This search goes through 11 crystals of space group C2/m that contain nitrogen, calculating one formation energy at a time with PBEsol in GPAW 26.7.0, until one comes within 0.0600 eV/atom of -0.5521 eV/atom. Earlier calculations give the mean nearest-neighbour distance for every candidate, as shown in the following table.

\begin{tabular}{lr}
\hline
candidate & mean nearest-neighbour distance (Å) \\
\hline
ZrHf2TiN4 & 2.20 \\
Ti2TaNb2N5 & 2.13 \\
Zr2HfN3 & 2.25 \\
Y2Sc5N7 & 2.23 \\
ZrW5N6 & 2.08 \\
HfW5N6 & 2.08 \\
WMo3N4 & 2.15 \\
Sc3AlIn2N6 & 2.19 \\
TiW5N6 & 2.05 \\
Zr3CN2 & 2.28 \\
Ti5C2N3 & 2.11 \\
\hline
\end{tabular}

In earlier results for crystals of space group C2/m that contain nitrogen, the mean nearest-neighbour distance and the formation energy mostly move in opposite directions, so a larger mean nearest-neighbour distance points to a lower formation energy. This guides the choice.

The first candidate is Zr3CN2, with a formation energy of -1.6641 eV/atom. That is too low. Moving to a smaller mean nearest-neighbour distance, we take WMo3N4, whose mean nearest-neighbour distance is 2.15 Å. Its result is -0.5663 eV/atom. This result meets the tolerance, so this crystal is the one we wanted.